I wanted the share of W replaced by Zr at which W7Mo (P-4m2) has a lattice parameter c of 5.089 Å, to within 0.002 Å. To find it, I ran EAM in LAMMPS. The only settings available for runs are 0, 3.57, 7.14 and 14.29 %.

At 14.29 % the result is 5.119 Å. The next run uses 3.57 % and gives 5.090 Å. I chose it because the first run, made at the extreme setting, gave a result that was too high, so only settings on one side were left. This meets the target of 5.089 Å within the tolerance, and I stopped after two runs.